## Finding the shear strain between [110] and [001] at which SiC (zinc blende) reaches a target mean nearest-neighbour distance

Calculations with Vashishta in LAMMPS are used to find the shear strain between [110] and [001] that brings the mean nearest-neighbour distance of SiC (zinc blende) to 1.8781 Å, within 0.0004 Å. Calculations can be done at 0, +0.75, +1.5 and +2.25 % and at no other setting.

At 0 %, the first run gives 1.8872 Å. A value that is too high at the outermost setting leaves a single direction open. The search therefore continues with +0.75 % and obtains 1.8841 Å.

A straight line through the last two runs reaches the target at about +2.20 %. The nearest setting available is +2.25 %, which gives 1.8783 Å. With this value the target of 1.8781 Å is met, and no further run is needed.

The runs discussed so far appear in the table below, in chronological order.

```
strain (%)  mean nearest-neighbour distance (Å)
0                                        1.8872
0.75                                     1.8841
2.25                                     1.8783
```